We want to find the biaxial strain in the (001) plane at which MnCoNi6 (P4/mmm) attains a density of 9.102 g/cm³, to within 0.010 g/cm³. This is done with a series of calculations using PBEsol in VASP 6.6.1. A run is possible at each of -1.6, -0.8, 0, +0.8 and +1.6 %, and these are the only settings we can use.

Starting at -0.8 %, we obtain 9.162 g/cm³. The result up to this point is too high. It is known that stretching a crystal usually lowers its density, so the setting has to be shifted accordingly, and with 0 % the calculation gives 9.097 g/cm³. Since this is within the tolerance, no further runs are needed, and the search ends after two runs. If we interpolate between the calculated points, the value of exactly 9.102 g/cm³ corresponds to roughly -0.062 %.